# Finding the biaxial strain in the (111) plane at which Au (fcc) reached a chosen in-plane stress

For Au (fcc), the biaxial strain in the (111) plane was varied to bring the in-plane stress to 1.1 GPa, within 0.2 GPa. Each run was an r2SCAN calculation in VASP 6.6.1. Calculations could be done only for the settings -1.5, -0.75, +0.75 and +1.5 %, and no values between or beyond these were available.

A first run was made at +0.75 %. It gave 0.3 GPa. At this point the value was too low. From physics, more stretching needs more tensile stress. Following this, +1.5 % was run next and gave 1.1 GPa. As this was close enough to 1.1 GPa, the search was finished.